Using PBEsol in VASP, I searched for the biaxial strain in the (001) plane at which Cd4Te2SeS (Pm) has a density of 5.73 g/cm³, within 0.01 g/cm³. I can only run the calculation at the following settings: -2.4, -1.2, 0, +1.2 and +2.4 %.

I started at 0 %, which gives 5.61 g/cm³.

So far the value is too low. Since stretching a crystal usually lowers its density, I moved to -1.2 %, which gives 5.67 g/cm³.

A straight line through the last two runs reaches the target at about -2.4 %. The nearest setting available is -2.4 %, which gives 5.73 g/cm³.

That result lies close enough to the target of 5.73 g/cm³, and the search stops after three runs.

The table below lists all runs described above, in the order in which I made them.

```json
[
  {"strain (%)": 0, "density (g/cm³)": 5.61},
  {"strain (%)": -1.2, "density (g/cm³)": 5.67},
  {"strain (%)": -2.4, "density (g/cm³)": 5.73}
]
```